## Transverse strain of FeNiPt2 (Pmmm) as a function of strain along [001] under uniaxial stress

Target: a transverse strain of -0.547 % (tolerance 0.100 %) for FeNiPt2 (Pmmm), adjusted through the strain along [001] under uniaxial stress. Method: EAM, LAMMPS 22 Jul 2025. Within this data set, the setting takes the values -2.4, -1.2, +1.2 and +2.4 % only.

Starting at -1.2 %, the calculation gives 0.484 %. The result is too high. The side of the next step is fixed by the fact that a crystal that is stretched in one direction usually shrinks across it, and the run at +2.4 % gave -1.054 %. A linear estimate based on the last two runs gives about +1.2 %. Of the available settings, +1.2 % is closest. It yields -0.513 %. This meets the target within the tolerance, so the search terminates.